Screening crystals that contain fluorine by minimum direct gap

I looked for a crystal among 10 crystals that contain fluorine with a minimum direct gap of 6.400 eV within 0.200 eV, calculating one candidate at a time with r2SCAN in GPAW 26.7.0. Structure relaxation was done earlier, with PBE. For every candidate, the mean atomic mass is known in advance:

\begin{tabular}{lrr}
\hline
candidate & structure & mean atomic mass (u) \\
\hline
MgF2 & Pa-3 & 20.8 \\
SrAgSeF & P4/nmm & 73.4 \\
Li2ClF & P4/mmm & 17.1 \\
HfSn3F10 & Pmmm & 51.8 \\
KBe2BO3F2 & R32 & 17.1 \\
Li2HfF6 & P-31m & 34.0 \\
CaSnF6 & R-3 & 34.1 \\
Cs2NaBiF6 & Fm-3m & 61.2 \\
KF & rock salt & 29.0 \\
LiF & rock salt & 13.0 \\
\hline
\end{tabular}

Earlier results for crystals that contain fluorine show that those with a higher mean atomic mass mostly have a smaller minimum direct gap. I used this to choose the candidates. For HfSn3F10, the first candidate, the result is 2.670 eV. Too low. I moved to a lower mean atomic mass with MgF2 (20.8 u), which gives 7.731 eV. The linear estimate from the last two results is a mean atomic mass of about 29.0 u. The closest remaining candidate is KF, at 29.0 u, giving 6.633 eV. The last two results give a linear estimate of about 30.7 u for the mean atomic mass. Among the remaining candidates, Li2HfF6 is nearest at 34.0 u. It gives 8.252 eV. Against the rule of thumb, Li2HfF6 moved the value away from the target. The mean atomic mass evidently does not decide alone. I continued from there. Since the value is too high, the next choice is CaSnF6, whose mean atomic mass is higher at 34.1 u. The result is 6.291 eV. This is the crystal in question. The search is finished after five runs.